Screening of crystals that contain aluminium for a target value of longitudinal speed of sound

For 13 crystals that contain aluminium, the task is to find one whose longitudinal speed of sound equals 4.1 km/s within 0.2 km/s, by calculating the longitudinal speed of sound of single candidates in MACE with MACE-MPA-0. The table below lists the volume per atom of the candidates, as determined in earlier calculations.

| candidate | structure | volume per atom (Å³) |
|---|---|---|
| AlGa2SbN2 | P3m1 | 16.6 |
| Sc2AlN3 | C2/m | 10.6 |
| AlNi2Si | P4/mmm | 11.5 |
| BaZrAl4Si4 | P2/m | 20.9 |
| YAl3N4 | Cmmm | 10.1 |
| Al6Ni5Rh | P4/mmm | 12.3 |
| Zn2Al5 | C2/m | 16.2 |
| TiAlCu | Imma | 14.7 |
| Ba3Al3Si2Ge | R32 | 27.7 |
| Al3CoIr2 | P-3m1 | 13.1 |
| TaNbAl4 | Imma | 16.1 |
| AlW2 | Fmmm | 15.4 |
| ZnAlSbSe | R3m | 27.0 |

Among crystals that contain aluminium, a larger volume per atom has mostly been found together with a lower longitudinal speed of sound in earlier results, and the search is guided accordingly.

YAl3N4 was calculated first and yielded 9.3 km/s. Since the value was above the target, ZnAlSbSe was tried next, with a larger volume per atom of 27.0 Å³. The result was 4.2 km/s. The result lies within the tolerance, and the crystal is taken as the one that was looked for.